**In6SbAs4P (P3m1): finding the right strain along [0001] under uniaxial stress for a target volume per atom**

So for In6SbAs4P (P3m1), we're looking for the strain along [0001] under uniaxial stress where the volume per atom comes out at 28.68 Å³, within 0.02 Å³. The runs are GFN1-xTB, done in tblite. Runs are possible at -1.2, 0, +1.2 and +2.4 %. That's the full list.

Let's begin at 0 %. We get 28.78 Å³. Right now we are too high. Here is the physics: stretching a crystal usually gives it more volume. That points to -1.2 %. The result is 28.67 Å³. That is inside the tolerance. We end the search after two runs.